At what biaxial strain in the (001) plane does the density of SrF2 (fluorite) reach 4.441 g/cm³, within 0.007 g/cm³? Calculations with PBEsol in VASP answer the question. The calculations could be run only at -2.4, -1.6, -0.8 and 0 %.

The first run, at 0 %, gives 4.349 g/cm³. The result is too low. Basic physics says that stretching a crystal usually lowers its density. This makes -0.8 % the sensible next setting. It returns 4.393 g/cm³. Drawing a straight line through the last two results points to about -1.67 %. The closest setting we can use is -1.6 %. It gives 4.436 g/cm³. It lies within the tolerance of the target. No further run is needed.